This section seeks the biaxial strain in the (110) plane that brings the in-plane stress of LaNi2 (cubic Laves) to -0.943 GPa, within 0.100 GPa. The calculations are done with PBE in VASP. Only the settings -1, -0.5, +0.5 and +1 % were available for the runs.

A first run is made at -1 % and gives -1.375 GPa.

It is known that more stretching needs more tensile stress. With the present value too low, the next run therefore uses +0.5 %, which yields 0.662 GPa.

The last two runs, joined by a straight line, place the target at about -0.68 %. At -0.5 %, the nearest setting to that, the result is -0.688 GPa.

No setting reaches the target. The neighbouring settings -1 % and -0.5 % give results on either side of -0.943 GPa, but neither lies within the tolerance. The closer of the two is -0.5 %, with -0.688 GPa. A straight line between the two results reaches the target at about -0.69 %.

For reference, every run discussed in this section is collected in the following table in chronological order.

| strain (%) | in-plane stress (GPa) |
|---|---|
| -1 | -1.375 |
| 0.5 | 0.662 |
| -0.5 | -0.688 |